The aim is to find, among 16 tin-doped crystals, one whose substitution energy is 1.447 eV within 0.200 eV. Candidates are done one at a time, with PBEsol in VASP.

For each candidate, the change in volume per atom is already known from earlier calculations. The values follow.

```
candidate,crystal structure,defect,change in volume (%)
Si3Ge3N8,P3,"Sn-doped, cell of 28 atoms",2.46
B3AsP2,Imm2,"Sn-doped, cell of 30 atoms",1.68
Li2NbBiO6,R3,"Sn-doped, cell of 40 atoms",-1.03
SiGe,R-3m,"Sn-doped, cell of 32 atoms",1.51
WMoN2,Pmm2,"Sn-doped, cell of 32 atoms",2.48
SiB3,Imma,"Sn-doped, cell of 32 atoms",2.45
AlGaPN,P3m1,"Sn-doped, cell of 36 atoms",1.93
Al4CuPt,I422,"Sn-doped, cell of 24 atoms",1.98
GdPtBi,half-Heusler,"Sn-doped, cell of 24 atoms",-0.39
GaCuO2,P6_3/mmc,"Sn-doped, cell of 32 atoms",4.08
BPO4,I-4,"Sn-doped, cell of 30 atoms",5.63
TiSb2,I4/mcm,"Sn-doped, cell of 24 atoms",-0.01
Ga3As2P,P3m1,"Sn-doped, cell of 24 atoms",3.01
Ga2InN3,P6_3mc,"Sn-doped, cell of 36 atoms",2.45
Al5As2P3,R3m,"Sn-doped, cell of 40 atoms",1.24
Zr3HfN4,R-3m,"Sn-doped, cell of 32 atoms",1.44
```

Earlier results on tin-doped crystals give a trend. Where the change in volume per atom is larger, the substitution energy is mostly higher. The choice of candidate follows it.

Sn-doped SiGe goes first and gives 0.462 eV. Since this falls short of the target, the search moves to a larger change in volume per atom. Sn-doped SiB3 has 2.45 % and gives 0.956 eV. A linear estimate from the last two results gives a change in volume per atom of about 3.38 %. The nearest remaining candidate is Sn-doped Ga3As2P, with 3.01 %. Its result is 1.688 eV. The linear estimate from the last two results is a change in volume per atom of about 2.83 %. Among the remaining candidates, Sn-doped WMoN2 is nearest, with 2.48 %. The result is 3.346 eV. The rule of thumb fails for Sn-doped WMoN2, since the result moved away from the target. More than the change in volume per atom plays a role. The search goes on. We are above the target. We therefore move to a smaller change in volume per atom. The candidate Sn-doped Si3Ge3N8 has 2.46 % and gives 1.397 eV. This crystal meets the target of 1.447 eV. The search stops here.